The volume per atom of Ti5NbN6 (C2/m) as a function of biaxial strain in the (001) plane

At which biaxial strain in the (001) plane does Ti5NbN6 (C2/m) have a volume per atom of 9.966 Å³, within 0.020 Å³? Calculations with CHGNet 0.3.0 in the chgnet package provide the answer. It is worth keeping in mind that the runs are limited to a fixed set of settings, namely -3, -1.5, 0, +1.5 and +3 %.

The first run, at 0 %, gives 9.836 Å³.

Our current result is too low. We know from physics that stretching a crystal usually gives it more volume. This points to +3 % as the next setting, and the calculation gives 10.087 Å³.

A linear estimate based on the last two runs places the target at roughly +1.6 %. At +1.5 %, the closest setting we can use, the result is 9.955 Å³.

This is within the tolerance of the target, so the search ends here.